Suppose a bulk modulus of 59 GPa is required, within 1 GPa. Which of 11 crystals of space group P3m1 that contain arsenic provides it? We calculate candidates one at a time, using tblite 0.8.0 with GFN1-xTB.

Earlier calculations give the following values of volume per atom for the candidates.

```
candidate   volume per atom (Å³)
B3SbAs2N2                 12.119
Al3As2P                   21.514
Al3AsP2                   21.453
Al2AsP                    21.448
Al4Ga2As5P                22.276
Al2GaAs3                  22.430
In3TlAs4                  28.792
GaInAsP3                  22.680
Al2Ga6As7P                23.221
Ga3In3AsP5                24.379
Ga3InAsP3                 23.376
```

Here we rely on earlier results for crystals of space group P3m1 that contain arsenic, in which a larger volume per atom mostly goes together with a lower bulk modulus.

We begin with Al2AsP and obtain 68 GPa. Too high, then. Next is Al2Ga6As7P, whose volume per atom of 23.221 Å³ is larger, and it yields 55 GPa. A straight line through the last two results puts the target at a volume per atom of about 22.675 Å³. Of the remaining candidates, GaInAsP3 (22.680 Å³) comes nearest and gives 62 GPa. In this exercise the search finds no crystal. The results so far, read with the guiding rule, narrow the volume per atom of the wanted crystal to the range from 22.680 Å³ to 23.221 Å³. No untried candidate has a value in that range. The best result, 62 GPa, belongs to GaInAsP3.